Determination of the biaxial strain in the (001) plane that yields a target mean nearest-neighbour distance in AlB5N6 (Cm)

This study seeks the biaxial strain in the (001) plane that brings the mean nearest-neighbour distance of AlB5N6 (Cm) to 1.590 Å, within 0.001 Å, by means of GFN1-xTB calculations with tblite 0.8.0. Runs could be performed exclusively at 0, +0.8, +1.6 and +2.4 %, and no intermediate settings were considered.

The first run, at +1.6 %, gives 1.596 Å. The current value is too high. As stretching a crystal usually moves its atoms apart, the appropriate next setting is 0 %, for which the calculation returned 1.587 Å. A linear estimate based on the last two runs places the target near +0.53 %. The closest available setting is +0.8 %, which yields 1.592 Å. The target of 1.590 Å lies between the results for 0 % and +0.8 %, which are neighbouring settings, but neither result falls within the tolerance. The closer of the two is +0.8 %, at 1.592 Å. Linear interpolation between them reaches the target at approximately +0.48 %.